Selecting from crystals that contain cadmium by shear modulus

From a set of 13 crystals that contain cadmium, a crystal with a shear modulus of 5.9 GPa, within 1.0 GPa, is to be found. For this, MACE-MPA-0 calculations in MACE 0.3.16 are carried out on one candidate after another. The table below lists the formation energy of each candidate, as obtained in earlier calculations.

```
candidate,formation energy (eV/atom)
CdPbTe2 (C2/m),-0.36
Cd5CuO6 (P31m),-1.01
MgZnCd2O4 (Cm),-1.64
Mg3CdTe3S (Pmm2),-0.90
Mg3Zn2CdO6 (Pm),-2.07
MgCd2HgSe4 (Pmm2),-0.68
ZnGa2In2CdO8 (Pm),-1.73
AlIn3Cd2O8 (R-3m),-1.82
MgCd3Se2S2 (P3m1),-0.79
CsNaCd8As6 (Pmmm),-0.20
BaCd2SbP (P3m1),-0.54
ZnIn4CdS8 (F-43m),-0.61
CdCu2SiO4 (P-3m1),-1.04
```

In earlier results for crystals that contain cadmium, the formation energies and shear moduli mostly move in opposite directions: a higher formation energy goes with a lower shear modulus. The search draws on this.

The first calculation concerns CdCu2SiO4. Its shear modulus comes out at 30.5 GPa.

To bring the result down, a candidate with a higher formation energy is needed. The next calculation is for CsNaCd8As6, with a formation energy of −0.20 eV/atom, and gives 5.8 GPa.

The target is met by CsNaCd8As6, with 5.8 GPa, after two runs.